This search finds the share of O replaced by N that brings the lattice parameter a of NaNiO2 (C2/m) to 5.2829 Å, with a tolerance of 0.0200 Å. All runs were done with PBEsol in the unnamed plane-wave code. For this question, the choice is limited to 0, 5.56, 12.5 and 25 %, since those are the only settings at which runs are possible.

Starting at 0 %, we obtain 5.3547 Å. Starting from an extreme setting, the first result was too high. Settings on that side are exhausted by definition, so we move inward to 5.56 %. The result there is 5.2919 Å. This falls inside the tolerance, so no further runs are needed. In total the search took two runs.